The bulk modulus of crystals that contain hafnium and the search for a target value

Which of 16 crystals that contain hafnium has a bulk modulus of 93.1 GPa, within 7.0 GPa? To answer this, we run PET-OMat-S calculations in UPET 0.3.1, one candidate at a time.

Each candidate's formation energy is known from earlier calculations. The values are as follows.

| candidate | formation energy (eV/atom) |
|---|---|
| ZrHfCrN3 (I4mm) | −1.3416 |
| HfPtSi (half-Heusler) | −1.0156 |
| HfAlB4 (Pmmm) | −0.4456 |
| Hf2RuWN4 (Pmmm) | −0.7294 |
| HfZnCd (Imma) | −0.0123 |
| Zr3Hf2Al (R32) | −0.1168 |
| Zr2Hf4C5N (Pm) | −1.1573 |
| HfAgGe (I4/mmm) | −0.3541 |
| HfTaNb2N4 (Pmm2) | −1.2627 |
| CaHfCu10 (P6/mmm) | −0.0579 |
| Hf5NbB4 (P4/m) | −0.4824 |
| HfTaAlN3 (P3m1) | −1.2524 |
| Hf6TaC4N3 (R3m) | −1.2540 |
| Zr5HfC2N4 (Pm) | −1.5652 |
| HfTiNbVN4 (P2/m) | −1.3672 |
| Hf2VCN2 (P3m1) | −1.3298 |

For crystals that contain hafnium, earlier results link a higher formation energy to a lower bulk modulus in most cases, and this guides the choice.

We begin the search with Hf6TaC4N3. Its bulk modulus comes out as 249.8 GPa. With the result above the target, we turn to a higher formation energy. The candidate HfZnCd has a formation energy of −0.0123 eV/atom and gives 99.3 GPa. This matches 93.1 GPa within the tolerance, so the search ends here after two runs.